At which strain along [110] under uniaxial stress does the minimum direct gap of NaF (rock salt) reach 6.074 eV, within 0.005 eV? Calculations with PBE in GPAW answer this. The accessible settings are limited to -2, -1, 0, +1 and +2 %.

Starting at +2 % gives 6.030 eV.
The first run sat at one end of the settings and fell short of the target. Only one side is left to search, so +1 % comes next, with 6.074 eV.
This meets the target within the tolerance, and no further runs are needed.